Effective hole mass of Cr3InCl4O4 (single layer) as a function of biaxial strain in its plane

The biaxial strain in its plane is sought at which Cr3InCl4O4 (single layer) has an effective hole mass of 0.894 mₑ, with a tolerance of 0.007 mₑ. Calculations with PBEsol in VASP decide the question. The set of permitted settings is restricted to -1.5, -0.75, 0, +0.75 and +1.5 %.

At 0 % the calculation yields 0.814 mₑ.

This is too low. A single run does not show the direction of change, so a second run is made at +0.75 %, giving 0.846 mₑ.

From the last two runs a linear estimate gives about +1.88 %, so the next run is at +1.5 %, the nearest setting to it. It returns 0.893 mₑ.

The tolerance is met, and no further runs are needed. The search took three runs.

Every run from the preceding description appears in the table below, in sequence.

| strain (%) | hole mass (mₑ) |
|---|---|
| 0 | 0.814 |
| 0.75 | 0.846 |
| 1.5 | 0.893 |